Which of 13 crystals that contain selenium reaches a volume per atom of 23.33 Å³ within 0.50 Å³? We answer this by calculating each candidate in turn with PBEsol in the unnamed plane-wave code. The following table lists the mean atomic mass, known beforehand for every candidate.

| candidate | structure | mean atomic mass (u) |
|---|---|---|
| Al8TeSe3O8 | C2/m | 35.42 |
| Ga2Cu2SeS3 | C2 | 55.21 |
| Pb4Se3S | P-6m2 | 137.22 |
| Mg2Zn2Te3Se | R3m | 80.14 |
| Li2YSbTe2Se2 | P2/m | 79.71 |
| ScBi3Se2O4 | Amm2 | 89.38 |
| TaVSe8 | P422 | 86.37 |
| ZnCoPb2Se4 | P4/mmm | 106.82 |
| In2SeS | Pmn2_1 | 85.17 |
| Bi2Se | P-3m1 | 165.64 |
| Cu2GeSe2S | Imm2 | 64.95 |
| ZnCuAgSnSe4 | I-4 | 83.92 |
| GaAuSe2 | I-42d | 106.16 |

Among crystals that contain selenium, a higher mean atomic mass mostly goes with a larger volume per atom, according to earlier results. The search uses this to pick the next candidate.

The search starts with ScBi3Se2O4 and yields 17.41 Å³. Too low. The next candidate, Pb4Se3S, has a higher mean atomic mass (137.22 u) and yields 34.05 Å³. A linear estimate from the last two results suggests a mean atomic mass of about 106.40 u. Among those left, GaAuSe2 is nearest, at 106.16 u. Its result is 24.16 Å³. The screening stops at this point. For the target of 23.33 Å³, the results so far and the guiding rule call for a mean atomic mass between 89.38 u and 106.16 u. None of the candidates still untried lies in that interval. Of the crystals computed, GaAuSe2 comes closest, with 24.16 Å³.